## Searching among crystals of four elements for a given effective hole mass

Which of 11 crystals of four elements has an effective hole mass of 0.762 mₑ, within 0.030 mₑ? The effective hole mass is calculated with optB88-vdW in CP2K, one candidate at a time. Prior to the calculations, each structure was relaxed using PBE+D3(BJ).

The table lists the band gap of each candidate, taken from earlier calculations.

| candidate | structure | band gap (eV) |
|---|---|---|
| WMoTeSe3 | Pmn2_1 | 0.731 |
| WMo2Se3S3 | Cm | 0.728 |
| WMoSe2S2 | Pm | 0.845 |
| CdMoTeO6 | P-42_1m | 3.053 |
| ScSb3Te3Se3 | R3m | 0.679 |
| Hf3TeSe2S3 | P31m | 0.400 |
| ScSbTeSe2 | R3m | 0.547 |
| Al2BAsN4 | Cm | 0.817 |
| WMo2Se4S2 | Cm | 0.819 |
| In6TeSe4S | Cm | 0.601 |
| WMoSe3S | Cm | 0.822 |

In earlier results for crystals of four elements, the band gap and the effective hole mass mostly rise together: a larger band gap comes with a larger effective hole mass. The search uses this.

Starting with WMoTeSe3, the result is 1.015 mₑ. The result exceeds the target. The next candidate should have a smaller band gap, and Hf3TeSe2S3, at 0.400 eV, is chosen. It yields 0.268 mₑ. A linear estimate places the target at a band gap of about 0.619 eV. Among those not yet calculated, In6TeSe4S comes closest with 0.601 eV. It yields 0.259 mₑ. The result for In6TeSe4S moved away from the target, against the rule of thumb. The band gap is evidently not all that counts. The search continues. A value below the target calls for a larger band gap. The choice is WMo2Se3S3, whose band gap is 0.728 eV, and its result is 0.745 mₑ. The target was 0.762 mₑ. This crystal meets it within the tolerance, so the search stops here.